Finding the biaxial strain in the (100) plane at which TaNbSb2O10 (Pm) reaches a target in-plane stress

Here the biaxial strain in the (100) plane is varied until the in-plane stress of TaNbSb2O10 (Pm) comes to -5.3 GPa, allowing 0.5 GPa either way. Each run is a PET-OMAD-S calculation in UPET. Of all the settings one might want, only -1.5, -0.75, +0.75 and +1.5 % can actually be computed.

The first run, at +0.75 %, gives 2.6 GPa. Here it helps to recall that more stretching needs more tensile stress. The value is currently too high, so the next run uses -0.75 % and gives -2.9 GPa. A straight line through the last two runs reaches the target at about -1.40 %. The nearest available setting is -1.5 %, which gives -5.5 GPa. That counts as a match for the target, and the search is finished after three runs.